# Search among crystals of space group P-3m1 that contain phosphorus for a given transverse speed of sound

Which of 11 crystals of space group P-3m1 that contain phosphorus has a transverse speed of sound of 2.201 km/s within 0.080 km/s is determined by MACE-MPA-0 calculations in MACE 0.3.16, one candidate at a time. Earlier calculations give the mean nearest-neighbour distance of each candidate, listed below.

```
candidate  mean nearest-neighbour distance (Å)
BaMg2P2                                  2.759
Y2PTe2Se                                 2.850
TaNb2P3                                  2.463
Na3Bi2PS6                                2.792
TaMnP2                                   2.373
FeMoP2                                   2.296
Mg3AsP                                   2.647
Y2PTe2O                                  2.659
CrMoP2                                   2.368
CoMoP2                                   2.291
VMnP2                                    2.323
```

In crystals of space group P-3m1 that contain phosphorus, earlier results link a larger mean nearest-neighbour distance mostly to a lower transverse speed of sound. This trend guides which candidate comes next.

We start with VMnP2, which gives 4.258 km/s. To lower the result, Y2PTe2Se is chosen for its larger mean nearest-neighbour distance of 2.850 Å. It gives 2.143 km/s. This crystal satisfies the target within tolerance and is the one sought.